The aim is to find the biaxial strain in the (001) plane that brings the in-plane stress of LaTaO4 (Pbca) to 3.29 GPa, within a tolerance of 0.80 GPa. The calculations are carried out with HSE06 in the unnamed plane-wave code. Calculations could be carried out only at the following settings: -2.4, -1.2, +1.2 and +2.4 %.

The first run, at -1.2 %, gave -4.28 GPa. Since the value so far is too low and more stretching needs more tensile stress, the search continued with +1.2 %. This run gave 3.46 GPa. The target is thus met within the tolerance, and the search concludes.